The task is to find, among 14 films with (001) faces, one with an electron affinity of 4.0 eV ± 0.2 eV. Candidates are calculated one after another with HSE06 in VASP 6.6.1. Structural relaxation was not part of these runs. It had been done before, with PBEsol.

The table below summarises the band gap for each candidate, taken from earlier calculations.

| candidate | crystal structure | film | band gap (eV) |
|---|---|---|---|
| PbS(001) | rock salt | 17.7 Å | 1.46 |
| Sc2InN3(001) | – | 10 Å, Sc at the surface | 1.63 |
| SiGe2F(001) | – | 10 Å, H-capped, F at the surface | 1.40 |
| HfTiSeO3(001) | – | 7 Å, Se at the surface | 2.18 |
| BiAsO4(001) | I4_1/a | 5.8 Å | 4.01 |
| InI(001) | Cmcm | 11.7 Å | 1.98 |
| CaBr2(001) | Pnnm | 4.3 Å | 6.03 |
| GeO2(001) | rutile | 7.2 Å | 2.30 |
| TiGe2O6(001) | C2/c | 7.9 Å | 0.48 |
| SiGeO4(001) | P-42_1m | 16.7 Å | 2.76 |
| KCl(001) | rock salt | 15.6 Å | 6.25 |
| PbTe(001) | rock salt | 9.7 Å | 1.19 |
| RbK2Br3(001) | – | 10 Å, K at the surface | 5.40 |
| Pb3SeS2(001) | Immm | 12.7 Å | 1.50 |

The choice of candidates is guided by a trend seen in earlier results for films with (001) faces: where the band gap is larger, the electron affinity is mostly smaller.

TiGe2O6(001) is calculated first, and its electron affinity is 7.2 eV. The value is too high, so the search turns to a larger band gap: BiAsO4(001), at 4.01 eV, gives 4.1 eV. This value satisfies the tolerance, and the search among the crystals stops with this one.